We search 14 crystals that contain nitrogen for one whose basal-plane phonon-limited hole mobility at 300 K equals 83.76 cm²/(V s) within 6.00 cm²/(V s). Each candidate requires a calculation with r2SCAN, carried out in VASP. The mobility also draws on other calculations: HSE06 bands from VASP, and GGA electron–phonon couplings from Quantum ESPRESSO. The following table gives the effective hole mass of the candidates, as obtained in earlier calculations.

| candidate | hole mass (mₑ) |
|---|---|
| GaN (wurtzite) | 0.4 |
| Y2AlInN4 (P3m1) | 0.5 |
| Ti2CN4 (P-3m1) | 1.4 |
| ZnMoN2 (P6_3/mmc) | 0.8 |
| SrZn2N2 (P-3m1) | 0.3 |
| Sc2AlInN4 (P3m1) | 0.6 |
| MgGeN2 (I-42d) | 0.6 |
| YScIn2N4 (R3m) | 0.4 |
| ScN (P6_3/mmc) | 0.4 |
| Ba2AuN (R3m) | 1.2 |
| YSc2InN4 (P4mm) | 0.4 |
| InBN2 (P-4m2) | 0.3 |
| BeGeN2 (I-42d) | 0.5 |
| InSiCN (P3m1) | 0.5 |

Earlier results for crystals that contain nitrogen show that those with a larger effective hole mass mostly have a lower basal-plane phonon-limited hole mobility at 300 K. This guides the choice of the next candidate. Starting with Sc2AlInN4, the basal-plane phonon-limited hole mobility at 300 K is found to be 31.29 cm²/(V s). Since the value lies below the target, SrZn2N2 follows, with its smaller effective hole mass of 0.3 mₑ. It yields 81.19 cm²/(V s). This crystal is therefore the one that was sought, and the search ends here.